Finding the biaxial strain in its plane that gives PtS2 (single layer) the wanted mean nearest-neighbour distance

Using GPAW with PBE, I searched for the biaxial strain in its plane at which the mean nearest-neighbour distance of PtS2 (single layer) comes to 2.4213 Å, within 0.0020 Å. The runs are limited to the following settings: 0, +1.2, +2.4 and +4.8 %.

Run 1 at 0 % comes out at 2.4029 Å. Stretching a crystal usually moves its atoms apart. Given that the value is too low, +1.2 % is the sensible next setting, and it gives 2.4123 Å. The last two runs, joined by a straight line, hit the target at roughly +2.3 %. +2.4 % is the nearest setting I can use, and it gives 2.4223 Å. Close enough to the target of 2.4213 Å. Done after three runs.